I searched 13 crystals that contain silicon for one with a minimum direct gap of 1.51 eV, allowing 0.20 eV either way. The minimum direct gap of each candidate came from a separate LDA calculation in GPAW. The table below gives the mean atomic mass of each candidate, which was known in advance.

\begin{tabular}{lrr}
\hline
candidate & structure & mean atomic mass (u) \\
\hline
Si3GeO8 & P3m1 & 24 \\
SiGe3 & P3m1 & 61 \\
SiO2 & P4\_12\_12 & 20 \\
SiS2 & P6\_222 & 31 \\
SiGeSn2O8 & Cmm2 & 39 \\
HfSi4GeN8 & R3m & 34 \\
SiGeSnN4 & P2\_1/m & 39 \\
SiO2 & P4\_2/mnm & 20 \\
Zr3SiO8 & Pmm2 & 36 \\
Si2Ge & P-3m1 & 43 \\
SiO2 & fluorite & 20 \\
SiSnPbO6 & P2 & 50 \\
HfSi5N8 & Pm & 31 \\
\hline
\end{tabular}

Earlier results for crystals that contain silicon show that those with a higher mean atomic mass mostly have a smaller minimum direct gap. That gives a sensible way to choose which candidate to try.

Starting with SiGe3, the calculated minimum direct gap is 0.24 eV. Since the value falls short, the next candidate is SiSnPbO6, whose mean atomic mass of 50 u is lower. The result is 1.68 eV. This crystal is the answer, since its result is within the tolerance of the target.